This section describes a search: at which biaxial strain in the (100) plane does the mean nearest-neighbour distance of Na3BN2 (P2_1/c) come to 1.907 Å, within 0.001 Å? The calculations were done with PET-OMat-S, using UPET 0.3.1. The choice is limited to -1.6, -0.8, 0, +0.8 and +1.6 %. Runs at other settings are not possible.

The first run, at 0 %, gives 1.913 Å.

The result so far is too high, and stretching a crystal usually moves its atoms apart. On that basis the search continues with -1.6 %, which returns 1.907 Å.

That is close enough to the target of 1.907 Å, and the search stops after two runs.